### Lattice parameter c of FeAsCl (Pmn2_1) as a function of pressure

Calculations with PBEsol in VASP are used to find the pressure at which FeAsCl (Pmn2_1) attains a lattice parameter c of 4.7494 Å, to within 0.0070 Å. Runs can be carried out at 0, 2.5, 5 and 7.5 GPa, and at no other setting.

The first run, at 0 GPa, gives 4.8551 Å.

It is known that pressure usually shortens the lattice parameters. As the result so far is too high, the search moves to 5 GPa, where the value is 4.7534 Å. The result therefore matches the target of 4.7494 Å within the tolerance, and no further runs are needed.